## Identification of a crystal of prescribed work function among films that contain scandium

For 9 films that contain scandium, the work function is computed one by one with LDA using GPAW 26.7.0, until a value of 4.226 eV within 0.030 eV is found.

The table below lists the candidates together with their mean nearest-neighbour distance, as obtained in earlier calculations.

| candidate | crystal structure | film | mean nearest-neighbour distance (Å) |
|---|---|---|---|
| ScCoSi(010) | Pnma | 5.9 Å | 2.36 |
| ScRuGe(10-10) | P-62m | 11.9 Å | 2.54 |
| Y3Sc2N5(001) | – | 12 Å, Sc at the surface | 2.22 |
| SrScSi2(100) | – | 9 Å, Sc at the surface | 2.70 |
| LiSc(0001) | – | 10 Å, Sc at the surface | 3.05 |
| ScSb(110) | rock salt | 10.2 Å | 2.83 |
| YSc(001) | – | 10 Å, Sc at the surface | 3.22 |
| ScCoTeSe(11-20) | P3m1 | 5.5 Å | 2.41 |
| ScZr2C3(001) | I4/mmm | 20.8 Å | 2.28 |

In earlier results for films that contain scandium, the mean nearest-neighbour distance and the work function mostly change in opposite directions: a larger mean nearest-neighbour distance is accompanied by a smaller work function. The choice of candidates follows this trend. The first candidate is ScRuGe(10-10), and its work function comes out as 4.165 eV. The value falls short of the target. Next, ScCoTeSe(11-20) is chosen for its smaller mean nearest-neighbour distance (2.41 Å), and 4.221 eV is obtained. The crystal looked for is thus identified, its result matching the target of 4.226 eV.